This section concerns the pressure needed for the mean nearest-neighbour distance of Ga2CuAuO4 (P-6m2) to reach 1.9632 Å, within a tolerance of 0.0020 Å. I ran PET-OMat-S calculations in UPET 0.3.1 at successive settings. Calculations can be carried out only at the following settings: 0, 3, 6 and 9 GPa.

The initial calculation at 9 GPa resulted in 1.9435 Å. The value obtained so far was too low. Since pressure usually brings the atoms closer together, I chose 6 GPa as the next setting, which gave 1.9527 Å. The last two runs, joined by a straight line, point to about 2.6 GPa. At 3 GPa, the closest available setting, I obtained 1.9628 Å. This lies within the tolerance around the target of 1.9632 Å, so I ended the search after three runs.